To identify the pressure giving a lattice parameter a of 12.578 Å (tolerance 0.010 Å) for Si6SnC3 (Cm), we performed PET-MAD-S 1.6 calculations in UPET at several settings. Runs are available at 0, 3, 6 and 9 GPa and at no other settings.

We began at 0 GPa, which yields 12.683 Å.

The current value is too high. As pressure usually shortens the lattice parameters, the appropriate next setting is 6 GPa, and this yields 12.481 Å.

From the last two runs, a linear estimate puts the target at approximately 3.1 GPa. At 3 GPa, the closest available setting, the value is 12.573 Å.

As this falls within the tolerance, the search stops, having taken three runs in total.